For CaS (rock salt), the pressure is sought at which the mean nearest-neighbour distance equals 2.791 Å to within 0.002 Å. The calculations use PBE+D3 in VASP 6.6.1. Calculations are possible at 0, 1, 2 and 3 GPa and at no other settings.

Starting at 2 GPa, the result is 2.804 Å.
It is known that pressure usually brings the atoms closer together. With the current value too high, this points to 3 GPa as the next setting, which gives 2.790 Å.
The result lies within the tolerance of the target value, so the search is complete after two runs.
For exactly 2.791 Å, interpolation between the runs gives a setting of about 2.93 GPa.